### Step by step: choosing the strain along [100] under uniaxial stress for a wanted volume per atom in Zn3Pb2P2O2 (I4/mmm)

Suppose we need the volume per atom of Zn3Pb2P2O2 (I4/mmm) to be 16.341 Å³, to within 0.007 Å³. At which strain along [100] under uniaxial stress does that happen? Calculations with PBE+D3(BJ) in GPAW can tell us. You cannot pick any value you like here. Runs are possible at -3.6, -2.4, -1.2 and 0 %, and at no other settings.

To begin, a run at -1.2 % yields 16.394 Å³.

So far the value is too high. Since stretching a crystal usually gives it more volume, the next setting should lie on the side this points to, so we try -2.4 %. It gives 16.345 Å³. That is within the tolerance of the target, so the search is finished.